The question addressed is which of 10 films that contain nitrogen reaches an ionisation energy of 4.998 eV, within 0.060 eV. The ionisation energy is obtained candidate by candidate from LDA calculations in GPAW. Structural relaxation was carried out beforehand with a different method, PBE. Values of the band gap from earlier calculations are listed below for all candidates.

```
candidate            crystal structure                     film  band gap (eV)
AlGaPN(11-20)                     P3m1                    8.9 Å           0.47
GaAlN2(11-20)                     P3m1                    9.5 Å           2.24
Al2B5N7(110)                         –   9 Å, Al at the surface           0.24
Al5P4N(100)                       Imm2                    7.5 Å           1.42
TiHgN2(11-20)                     P3m1                    5.1 Å           1.30
BN(110)                              –    9 Å, B at the surface           2.15
ScAlGaN3(010)                     Imm2                    6.6 Å           1.82
Ga2In2SbAsN2(11-20)                  –   7 Å, Sb at the surface           0.21
ScAlN2(001)                          –   9 Å, Al at the surface           0.44
YSc2AlN4(110)                        –  10 Å, Al at the surface           0.33
```

The choice of candidates is guided by earlier results for films that contain nitrogen, in which a larger band gap mostly accompanies a higher ionisation energy.

1. The first calculation, for ScAlN2(001), gives 5.672 eV.
2. The value is above the target. A smaller band gap is therefore sought, and Ga2In2SbAsN2(11-20) (0.21 eV) is calculated next, giving 4.556 eV.
3. A straight line through the last two results puts the target at a band gap of about 0.30 eV. Of the remaining candidates, YSc2AlN4(110) comes closest, at 0.33 eV, and gives 4.973 eV.

It is thus the crystal that was sought, and the search ends here.